Locating the biaxial strain in the (001) plane at which Ni3Sn2Sb2 (C2/m) reaches a set density

Using the unnamed code with r2SCAN, we vary the biaxial strain in the (001) plane for Ni3Sn2Sb2 (C2/m) until its density comes to 8.52 g/cm³, within 0.01 g/cm³. The setting can take the values -1, 0, +1 and +2 %, and runs at intermediate settings are not possible.

At 0 %, the first result is 8.60 g/cm³.

The current result is too high, and stretching a crystal usually lowers its density. The search accordingly continues with +1 % and obtains 8.52 g/cm³.

This is within the tolerance, so the search stops here.